Which of the crystals of four elements reaches the target effective hole mass

Among 11 crystals of four elements, we look for an effective hole mass of 1.1 mₑ, within 0.1 mₑ, and run PBEsol in FLEUR MaX-R8.1 on one candidate at a time. We take the crystal structures as relaxed with PBE and do not relax them again. Earlier calculations give the band gap of each candidate, as the table lists.

| candidate | structure | band gap (eV) |
|---|---|---|
| Mg3SnPb2Se6 | C2/m | 0.574 |
| Sc2AlGaN4 | P-1 | 0.968 |
| LaLuAl2O6 | P-3m1 | 3.136 |
| RbLi6BiO6 | R-3m | 1.452 |
| Pb4Te2SeS | Pmm2 | 0.403 |
| Y4TeSeO4 | Cmmm | 1.553 |
| K2TaNbO6 | P4mm | 1.540 |
| YScAl2N4 | Cmmm | 0.742 |
| Cs2KScH6 | Fm-3m | 2.676 |
| Sc2AlGaN4 | Cm | 0.958 |
| CsPbBr2Cl | P4/mmm | 1.711 |

The search draws on earlier results for crystals of four elements, in which the effective hole mass is mostly larger where the band gap is larger.

The first candidate is YScAl2N4, and its effective hole mass comes out as 0.3 mₑ. Since the value lies below the target, we choose a larger band gap and calculate CsPbBr2Cl (1.711 eV), which gives 0.2 mₑ. The result for CsPbBr2Cl moves away from the target, against the rule of thumb, so the band gap is not all that counts. The search goes on. Since the value lies below the target, we choose a larger band gap and calculate Cs2KScH6 (2.676 eV), which gives 1.1 mₑ. Cs2KScH6 yields 1.1 mₑ and so meets the target. The search takes three runs.